# Which thickness of a film with (100) faces gives Mg5Te3Se2 (C2/m) the wanted ionisation energy

For Mg5Te3Se2 (C2/m), the thickness of a film with (100) faces is varied until the ionisation energy reaches 5.368 eV, within 0.010 eV. Each value comes from r2SCAN in GPAW. Only the settings 4.6, 9.2, 13.7 and 18.3 Å are available for runs.

At 4.6 Å, the calculation gives 5.586 eV. 9.2 Å is tried next and gives 5.429 eV. It was the only direction left, because the first run used an extreme setting and its value was too high. The change was in the right direction but too small. A run at 13.7 Å yields 5.428 eV. Still short of the target, so we continue in the same direction to 18.3 Å and get 5.370 eV. This is within the tolerance, so the search ends.